At which biaxial strain in the (10-10) plane does the volume per atom of AlGa3SbP3 (P3m1) come to 21.382 Å³, within 0.090 Å³? This is determined with PBEsol in VASP. Calculations are available for -3, -1.5, 0, +1.5 and +3 % only.

At 0 %, the first run yields 22.189 Å³.

It is known that stretching a crystal usually gives it more volume. As the current value is too high, −3 % is run next and gives 21.328 Å³.

The target is thus met within the tolerance after two runs.

An interpolation between the runs gives about −2.81 % as the setting for exactly 21.382 Å³.